We look for the biaxial strain in the (010) plane that brings the volume per atom of InPd2Sb (Pmma) to 20.53 Å³, within 0.01 Å³, using CHGNet 0.3.0 calculations in the chgnet package. The accessible settings are limited to -2, -1, 0, +1 and +2 %.

The search starts at 0 %, which gives 20.68 Å³. -1 % is chosen next, because the value is too high and stretching a crystal usually gives it more volume. It gives 20.63 Å³. A straight line through the last two runs reaches the target at about -3.0 %. The nearest available setting is -2 %, which gives 20.53 Å³. That is within the tolerance. The search stops here, after three runs.